# Matching a target bulk modulus within crystals that contain phosphorus

Using SevenNet-0 in SevenNet 0.13.0, I calculate the bulk modulus of one candidate at a time, looking among 16 crystals that contain phosphorus for a value of 142 GPa within 5 GPa.

Earlier calculations give the formation energy of each candidate:

| candidate | formation energy (eV/atom) |
|---|---|
| Al7Sb2As2P3 (R3m) | −0.4276 |
| TaNb2P3 (P-3m1) | −0.8591 |
| In2SbP (P-4m2) | −0.1224 |
| In6AsP5 (R3) | −0.2142 |
| TaNbP2 (Imm2) | −0.9252 |
| AlGa2P3 (I-4m2) | −0.5012 |
| In2PTe (R-3m) | −0.1518 |
| Al3InBP5 (Cm) | −0.3812 |
| Ga6Sb2AsP3 (Pm) | −0.2802 |
| AlGa5Sb5P (Cm) | −0.1671 |
| Ga5Sb2AsP2 (Cm) | −0.2642 |
| In4SbAsP2 (P-42m) | −0.1637 |
| Bi4PBrO4 (C2/m) | −0.9260 |
| Hf2P (P-62m) | −0.9619 |
| Al2PN (R3m) | −0.7295 |
| CoNiAsP (P-3m1) | −0.4233 |

Among crystals that contain phosphorus, a higher formation energy has mostly gone with a lower bulk modulus in earlier results. This guides which candidate I try next.

The search begins with In6AsP5, with a bulk modulus of 55 GPa. Below the target, so the next candidate should have a lower formation energy. Al2PN, at −0.7295 eV/atom, gives 85 GPa. Too low. I pick Hf2P, with a lower formation energy of −0.9619 eV/atom, and get 145 GPa. That puts it within the tolerance of the target, so this is the crystal sought, found after three runs.